We seek a crystal among 11 crystals that contain titanium with a shear modulus of 88 GPa, within 5 GPa. The shear modulus is computed for one candidate at a time. The calculations use PET-OMat-S in UPET.

Earlier calculations give the volume per atom of each candidate. The table lists these values.

| candidate | structure | volume per atom (Å³) |
|---|---|---|
| TiNbCoSi2 | I-4m2 | 14.5 |
| TiNb3Al4Ru8 | R-3m | 14.7 |
| TiNbAl2 | I4/mmm | 16.5 |
| PbTiO3 | cubic perovskite | 12.5 |
| Ti4VC5 | R-3m | 9.9 |
| TiWO5 | Pmn2_1 | 13.6 |
| TiTa6 | R-3 | 18.1 |
| Ti3Rh2Mo | P4/mmm | 15.2 |
| HfTiV2C2N2 | P4/mmm | 10.2 |
| Ti2NbMoSi8 | C222 | 14.1 |
| TiTaV2Si8 | C222 | 13.7 |

We limit the rule to crystals that contain titanium. For these, earlier results show that a larger volume per atom mostly means a lower shear modulus. The next candidate is chosen accordingly.

First candidate: Ti3Rh2Mo, with a shear modulus of 52 GPa. The value is too low. We choose TiWO5, whose volume per atom is smaller, at 13.6 Å³. It returns 60 GPa. Too low. The next candidate needs a smaller volume per atom. We take PbTiO3, at 12.5 Å³. The result is 89 GPa. This crystal is the one we were looking for. The search ends.